For Sr (bcc), the biaxial strain in the (111) plane is varied until the in-plane stress equals -0.5 GPa within 0.1 GPa. Each run is an r2SCAN+rVV10 calculation in VASP 6.6.1. Only the settings -1.5, -0.75, +0.75 and +1.5 % can be run.

A first calculation at +1.5 % returns 0.4 GPa.

Value so far: too high. Known behaviour: more stretching needs more tensile stress. Next setting: -0.75 %, result -0.2 GPa.

From a straight line through the two latest results, the target falls at roughly -1.87 %. The closest available setting is -1.5 %. It yields -0.5 GPa.

The target of -0.5 GPa is met within tolerance, and the search stops here.

All runs described above are listed below in the order in which they were made.

| strain (%) | in-plane stress (GPa) |
|---|---|
| 1.5 | 0.4 |
| -0.75 | -0.2 |
| -1.5 | -0.5 |